Share of N replaced by C as a means of setting the lattice parameter c of Ta3NbN4O4 (Cm)

We determine the share of N replaced by C at which the lattice parameter c of Ta3NbN4O4 (Cm) reaches 6.8315 Å to within 0.0006 Å, using SevenNet-0 calculations performed with SevenNet. The set of settings at which runs were possible comprises 0, 8.33, 12.5 and 25 % and no others.

A first calculation is made at 8.33 %, giving 6.8296 Å. The value lies below the target. To establish the direction of change, a second run at 25 % is made, giving 6.8483 Å.

The results at 8.33 % and 25 % bracket the target. A run at the intermediate setting 12.5 % gives 6.8327 Å. The target of 6.8315 Å lies between the results for 8.33 % and 12.5 %, which are neighbouring settings, but neither result falls within the tolerance. The closer of the two is 12.5 %, at 6.8327 Å. Linear interpolation between them reaches the target at approximately 10.9 %.